**Finding the pressure that gives ReMo (Cmm2) the lattice parameter c I want**

The question is at which pressure the lattice parameter c of ReMo (Cmm2) reaches 13.105 Å, within 0.006 Å, and PET-OMAD-S calculations in UPET 0.3.1 are used to find it. The choice is restricted to 0, 3, 6 and 9 GPa, since those are the only settings at which runs can be made.

A first calculation at 0 GPa comes out at 13.180 Å. Because pressure usually shortens the lattice parameters, a result that is too high points toward 6 GPa. Running that setting gives 13.102 Å. That meets the target within the tolerance, so we can stop here. An interpolation between the calculated points places exactly 13.105 Å at about 5.77 GPa.